Search over share of Mg replaced by Zn for MgO (rock salt). Goal: Debye temperature = 634 K within 20 K. Runs: PBE, GPAW 26.7.0. Runs are available only at 0, 25, 50, 75 and 100 %.

The first calculation, at 100 %, gives 478 K. Result of the first run is below the target. That run already sat at the limit of the range, so the search can only move one way. 50 % gives 645 K. The result is close enough to 634 K. Search ends. Interpolated setting for exactly 634 K: about 53.3 %.